### Which of the crystals of space group Pmm2 has the wanted minimum direct gap

The question was which of 14 crystals of space group Pmm2 had a minimum direct gap of 0.786 eV, within 0.100 eV. We calculated the minimum direct gap one candidate at a time, with PBEsol in CP2K 2026.2.

We started from earlier results. The table gives the formation energy for each candidate.

| candidate | formation energy (eV/atom) |
|---|---|
| BaCaTi2O6 | −3.196 |
| ZrTiGe2O6 | −2.304 |
| BaSrTi2O6 | −3.234 |
| BaZr2GeO6 | −2.882 |
| Sc2AlIn3N6 | −0.774 |
| BaZr2SnO6 | −2.934 |
| HfWO5 | −2.717 |
| KLaTi2O6 | −3.143 |
| Ti2PdPtSiGe | −0.821 |
| Zr3GeO8 | −2.949 |
| B4SbAsP2 | −0.027 |
| TiWO5 | −2.529 |
| BaHf2PbO6 | −3.119 |
| HfTi2Pb3O9 | −2.506 |

The choice followed earlier results for crystals of space group Pmm2. In these, the minimum direct gap was mostly smaller where the formation energy was higher. We started with BaCaTi2O6. It gave 2.281 eV. This was too high. We picked ZrTiGe2O6, with a higher formation energy of −2.304 eV/atom. The result was 2.139 eV. The result was above the target. We chose Ti2PdPtSiGe, whose formation energy was higher at −0.821 eV/atom. It gave 0.902 eV. The linear estimate gave a formation energy of about −0.682 eV/atom. Sc2AlIn3N6, at −0.774 eV/atom, was the nearest candidate left. Its result was 1.093 eV. Sc2AlIn3N6 did not follow the rule. Its result moved away from the target. Formation energy alone did not decide the outcome. We continued. A value that is too high calls for a higher formation energy, so B4SbAsP2, whose formation energy is −0.027 eV/atom, is calculated next, giving 0.732 eV. This was the one. It met the target of 0.786 eV, and the search ended after five runs.